I want the share of Te replaced by Se at which the lattice parameter c of Li2AlGaTe4 (Pc) reaches 6.912 Å, within 0.030 Å. I calculate it with r2SCAN in VASP 6.6.1. I can only run the calculation at 0, 50, 75 and 100 %.

First run, at 0 %: 7.439 Å. Since the first run sat at an extreme setting and gave too high a value, only one direction is left to search. The next run used 50 %. It gave 7.104 Å. The last two points, joined by a straight line, put the target near 79 %. Closest available: 75 %. It gives 6.892 Å. 75 % meets the target with 6.892 Å. I needed three runs.